Screening crystals of two elements by density

We look for a density of 6.761 g/cm³, within 0.300 g/cm³, among 16 crystals of two elements. The candidates are calculated one after the other with MS-B86bl, run in VASP. The table below gives the mean atomic mass of each candidate, which is known in advance.

```json
[
  {"candidate": "Al3Rh (P6_3/mmc)", "mean atomic mass (u)": 46},
  {"candidate": "Nb3Cu4 (I4/mmm)", "mean atomic mass (u)": 76},
  {"candidate": "PbS (zinc blende)", "mean atomic mass (u)": 120},
  {"candidate": "SiO2 (C222_1)", "mean atomic mass (u)": 20},
  {"candidate": "HgS (zinc blende)", "mean atomic mass (u)": 116},
  {"candidate": "TiNb (P-3m1)", "mean atomic mass (u)": 70},
  {"candidate": "V2O3 (R-3c)", "mean atomic mass (u)": 30},
  {"candidate": "TaSi (Pnma)", "mean atomic mass (u)": 105},
  {"candidate": "InAs (rock salt)", "mean atomic mass (u)": 95},
  {"candidate": "PtSi2 (Pnnm)", "mean atomic mass (u)": 84},
  {"candidate": "VRu3 (Cu3Au type)", "mean atomic mass (u)": 89},
  {"candidate": "Ta3Cu4 (I4/mmm)", "mean atomic mass (u)": 114},
  {"candidate": "Al4W5 (P-3m1)", "mean atomic mass (u)": 114},
  {"candidate": "Au8Sn (I4/mmm)", "mean atomic mass (u)": 188},
  {"candidate": "TaFe3 (Cu3Au type)", "mean atomic mass (u)": 87},
  {"candidate": "TiN (WC type)", "mean atomic mass (u)": 31}
]
```

For crystals of two elements, earlier results suggest a pattern. Where the mean atomic mass is higher, the density is mostly higher as well. We let this guide the search. The first candidate is Al4W5, which gives 12.355 g/cm³. Too high. To bring the value down, we move to a lower mean atomic mass. The next candidate is Al3Rh with 46 u, and it gives 4.964 g/cm³. The last two results define a straight line. It reaches the target at a mean atomic mass of roughly 63 u, so we take TiNb, with 70 u. The result is 6.543 g/cm³. That is close enough to 6.761 g/cm³, and the search ends with this crystal.